### Lattice parameter b of ScGaSi2O7 (C2) as a function of pressure

Search log for ScGaSi2O7 (C2): which pressure gives a lattice parameter b of 8.20 Å, with a tolerance of 0.02 Å? Each point is a PBEsol calculation in VASP 6.6.1. We can run at 0, 5, 10 and 15 GPa, with nothing in between.

At 0 GPa, the first calculation returns 8.31 Å. Because pressure usually shortens the lattice parameters, a value that is too high means stepping toward 5 GPa. Result: 8.19 Å. That is within tolerance, so the search stops here. By interpolation, the setting for exactly 8.20 Å is about 4.58 GPa.